The question here is the pressure at which WSeS (R3m) attains a band gap of 1.036 eV, within 0.009 eV, and it is answered by calculations with G0W0@PBE in VASP. The structures used here had been relaxed beforehand with PBE+D3(BJ). Runs could be performed at 0, 1, 2 and 3 GPa and at no other settings.

The first run, at 0 GPa, gives 1.175 eV.

With the first run placed at the extreme end of the range and its result too high, the search could only move in one direction. 2 GPa was therefore tried next, giving 1.041 eV.

That result is within the tolerance, and no further runs were needed.